Our goal was a density of 5.425 g/cm³, within 0.006 g/cm³, for BaSr2Ti3O9 (P-3m1). The question was which biaxial strain in the (0001) plane gave this, and we found out by calculation with rigid-ion Morse in LAMMPS. We restricted ourselves to -0.5, 0, +0.5 and +1 %, because no calculations could be carried out at any other setting.

Our first run was at 0 %. It gave 5.389 g/cm³.

We were too low at this stage. Since stretching a crystal usually lowers its density, we moved to -0.5 %, on the side that should correct this. That run gave 5.429 g/cm³.

That was close enough, and the search ended here.